We determine the strain along [010] under uniaxial stress at which the band gap of PdPtSe3S (P2_1) reaches 0.19 eV within 0.02 eV, using rev-vdW-DF2 calculations in Quantum ESPRESSO. Calculations are available only at the following settings: -3, -1.5, 0 and +1.5 %.

An initial run at 0 % gives 0.32 eV. The value exceeds the target, and the direction of change is not yet known. A run at −3 % gives 0.54 eV. A linear fit to the two most recent results places the target near +1.8 %. At +1.5 %, the nearest setting available, the result is 0.20 eV. Result: +1.5 %, giving 0.20 eV (target 0.19 eV). Total: three runs.